We seek, among 11 films with (111) faces, one with a work function of 5.04 eV (tolerance 0.07 eV). Candidates are calculated one by one with PBE in Quantum ESPRESSO. For reference, earlier calculations provide the mean nearest-neighbour distance of every candidate:

\begin{tabular}{lrrr}
\hline
candidate & crystal structure & film & mean nearest-neighbour distance (Å) \\
\hline
Al3Sn2(111) & – & 12 Å, Sn at the surface & 2.86 \\
PdPt3(111) & Cu3Au type & 4.6 Å & 2.76 \\
Pd(111) & fcc & 4.5 Å & 2.79 \\
LaIn3(111) & Cu3Au type & 11.1 Å & 3.32 \\
Nb2Co3Ir3(111) & – & 9 Å, Co at the surface & 2.56 \\
Rh(111) & – & 9 Å, Rh at the surface & 2.68 \\
Sn(111) & fcc & 8.4 Å & 3.21 \\
FeNi3(111) & Cu3Au type & 10.2 Å & 2.47 \\
Al3Cu(111) & Cu3Au type & 11.4 Å & 2.69 \\
Ag(111) & fcc & 12.0 Å & 2.93 \\
W(111) & bcc & 10.1 Å & 2.61 \\
\hline
\end{tabular}

In earlier results for films with (111) faces, the mean nearest-neighbour distance and work function mostly move in opposite directions, a larger mean nearest-neighbour distance going with a smaller work function. This shapes the choice.

We begin with Al3Sn2(111), which gives 3.86 eV. Since the value falls short of the target, we choose a smaller mean nearest-neighbour distance: Nb2Co3Ir3(111) (2.56 Å), which gives 4.51 eV. Too low, so FeNi3(111) is tried next, with its smaller mean nearest-neighbour distance of 2.47 Å. Result: 5.05 eV. This crystal therefore meets the requirement, which ends the search.